Calculations in VASP with r2SCAN give the Debye temperature of one candidate at a time. The search covers 11 crystals that contain caesium. The target is 135.14 K, within 10.00 K. We already have the mean atomic mass for all candidates:

```
candidate	mean atomic mass (u)
Cs2MnF6 (Fm-3m)	48.31
Cs2InAgBr6 (Fm-3m)	96.79
CsNbO3 (cubic perovskite)	54.76
CsF (rock salt)	75.95
Cs2AgSbBr6 (Fm-3m)	97.49
CsCdI3 (cubic perovskite)	125.20
CsMgF3 (cubic perovskite)	42.84
CsPbCl3 (cubic perovskite)	89.29
CsSnI3 (cubic perovskite)	126.46
CsGeI2F (P4/mmm)	95.67
CsRbPtI6 (F-43m)	130.54
```

A rule from earlier results applies to crystals that contain caesium. Those with a higher mean atomic mass mostly have a lower Debye temperature. So the mean atomic mass guides the choice.

1. First up: Cs2AgSbBr6, with a Debye temperature of 151.45 K.
2. The value is above the target. Next is CsCdI3, with a higher mean atomic mass of 125.20 u. It gives 141.90 K.

That is close enough to 135.14 K. The search ends after two runs.